For BaO (rock salt), the pressure is sought at which the band gap equals 1.983 eV to within 0.008 eV. The calculations employ PBE+SOC and were run in Elk. All calculations start from structures that had previously been relaxed with r2SCAN. It should be noted that results can be obtained only at 0, 1, 2 and 4 GPa.

The initial run was made at 0 GPa and produced 2.065 eV. The first run used the setting at one end of the range, and its value came out too high. That leaves only the settings on one side, so 1 GPa is tried next. It gives 2.025 eV.

A straight line through the last two runs reaches the target at about 2.0 GPa. The nearest available setting is 2 GPa, which gave 1.986 eV. This value agrees with the target of 1.983 eV within the tolerance, and the search ends here.